### Search over share of Ti replaced by Hf for a target lattice parameter a of TiS (WC type)

For TiS (WC type), the question is which share of Ti replaced by Hf gives a lattice parameter a of 3.22 Å within 0.01 Å. Each run is a PET-OMAD-S calculation in UPET 0.3.1. Calculations are available only at 0, 12.5, 50, 75 and 100 %.

A first calculation at 12.5 % yields 3.24 Å. This is too high, and one run does not show which way to go, so a second run is made at 75 %. It gives 3.33 Å. The change moved away from the target. A run on the other side, at 0 %, gives 3.22 Å. This is within the tolerance of the target, and the search ends after three runs.

The runs described above appear in the following table in order of execution.

| share replaced (%) | a (Å) |
|---|---|
| 12.5 | 3.24 |
| 75 | 3.33 |
| 0 | 3.22 |